### Finding the biaxial strain in the (001) plane that gives HfTiO4 (I-4m2) the wanted maximum zone-centre phonon frequency without LO shift

So, for HfTiO4 (I-4m2), we're looking for the biaxial strain in the (001) plane where the maximum zone-centre phonon frequency without LO shift comes out at 702.2 cm⁻¹, within 3.0 cm⁻¹. Each run is a PBEsol calculation in VASP. Our options for the calculation are -2.4, -1.6, -0.8 and 0 %. Any answer has to be one of these.

Starting with 0 %, the result is 683.6 cm⁻¹. Because the first run used an extreme setting and undershot, every remaining candidate lies on the same side. Next up is -1.6 %, and it comes out at 719.0 cm⁻¹. A straight line through the last two runs hits the target at about -0.84 %. The nearest available setting is -0.8 %, and there we get 701.8 cm⁻¹. Close enough to 702.2 cm⁻¹, and the search ends after three runs.